# Which of the films that contain tin has the wanted surface energy

Using r2SCAN in VASP, candidates from 12 films that contain tin are calculated one after the other until one has a surface energy within 0.040 J/m² of 1.155 J/m². From earlier runs, the mean nearest-neighbour distance of each candidate is as follows.

```
candidate         crystal structure    film  mean nearest-neighbour distance (Å)
InAgSn(11-20)                  P3m1   8.7 Å                               2.8339
LiCdPtSn(110)                 F-43m   6.9 Å                               2.7890
BaAu2Sn2(100)                P4/nmm   7.1 Å                               2.9252
Si2GeSnC2(11-20)               P3m1   5.2 Å                               1.9506
GeSnTeSe(11-20)                 R3m   4.2 Å                               2.6750
Sn4PbTe4Se(100)              I4/mmm   4.4 Å                               2.9311
Si4SnC(100)                    Imm2   7.1 Å                               2.1450
GeSnN2(010)                    Ima2   3.8 Å                               1.8618
CuAuSnBi(11-20)                P3m1   4.4 Å                               2.5877
SnO2(110)                    rutile  10.1 Å                               2.0229
Sn3TeSe2(100)                  Immm   4.4 Å                               2.7913
GeSnO4(100)                   I-4m2   5.8 Å                               1.8792
```

For films that contain tin, past results show a larger mean nearest-neighbour distance usually together with a lower surface energy. Candidates are picked accordingly.

First candidate: LiCdPtSn(110), with a surface energy of 0.758 J/m².

Too low. Next is CuAuSnBi(11-20), which has a smaller mean nearest-neighbour distance (2.5877 Å), giving 0.511 J/m².

Moving on, since the result for CuAuSnBi(11-20) went away from the target and does not fit the tendency. The mean nearest-neighbour distance does not settle everything. With the value too low, GeSnO4(100) comes next for its smaller mean nearest-neighbour distance of 1.8792 Å, and it gives 0.990 J/m².

With the value too low, GeSnN2(010) comes next for its smaller mean nearest-neighbour distance of 1.8618 Å, and it gives 1.169 J/m².

That matches the target within tolerance, and the search ends with this crystal.